For Ba2LaSbO6 (C2/m), we look for the pressure that gives a lattice parameter b of 5.9535 Å, to within 0.0100 Å. Each run is a PET-OMat-S calculation in UPET. The choice is restricted to 0, 3, 6 and 12 GPa, since these are the only settings at which a run can be made.

Starting at 0 GPa, we find 6.1539 Å. So far the value is too high. Physics gives a clear hint here: pressure usually shortens the lattice parameters. Following that hint, we move to 3 GPa and obtain 6.0993 Å.

Drawing a straight line through the last two results, we expect the target at roughly 11.0 GPa. We run at 12 GPa, the closest available setting, and obtain 5.9565 Å. This is within the tolerance, and the search ends here after three runs.